Identifying a crystal with a specified band gap among crystals that contain indium

Which of 17 crystals that contain indium has a band gap of 0.9 eV, within 0.1 eV? Candidates are calculated one at a time with r2SCAN in VASP 6.6.1. All structures used here had previously been relaxed with PBEsol. Each candidate is listed below with its known mean atomic mass.

```
candidate,mean atomic mass (u)
CaInAs (P6_3/mmc),76.6
Al2GaInO6 (P-3m1),33.5
In2Au2S3O3 (C2),76.8
GaIn5As5P (Cm),87.5
BaIn4 (I4/mmm),119.3
AlIn3AsN3 (P3m1),61.0
Sc3InO6 (Cm),34.6
InNiCu (P3m1),79.0
Ga2In4SbAs2P3 (Cm),80.3
AlIn4As5 (I-4m2),86.1
In5As2P3 (I-4m2),81.7
In4Ag6AuPd (Cm),117.5
ScInN2 (Pmma),46.9
Y2Al4GaInN8 (C2/m),36.4
VInO4 (Cmmm),38.3
AlGaInP3 (Imm2),50.7
Al3GaIn2N6 (Cm),38.7
```

The choice was guided by earlier results for crystals that contain indium, in which a higher mean atomic mass mostly comes with a smaller band gap.

The search begins with AlIn3AsN3, which gives 0.0 eV.

Because the result is too low, VInO4 is calculated next, as its mean atomic mass of 38.3 u is lower. It gives 0.9 eV.

The result matches the target of 0.9 eV, so this is the crystal sought. The search took two runs.